Finding the pressure that gives H2C6S2I2O (P-1) a wanted lattice parameter a

We determine the pressure for which the lattice parameter a of H2C6S2I2O (P-1) equals 6.563 Å within 0.020 Å, and we do so by running rVV10 calculations in the unnamed code. Only the settings 0, 2, 4 and 8 GPa are open to us for calculations.

We begin with a run at 0 GPa, which gives 6.882 Å. The current value is too high, and pressure usually shortens the lattice parameters. The next setting is therefore 2 GPa. It returns 6.677 Å.

A straight line through the last two runs reaches the target at about 3.1 GPa. The nearest available setting is 4 GPa, which gives 6.558 Å. The search stops here, with three runs in total, because this value matches 6.563 Å closely enough.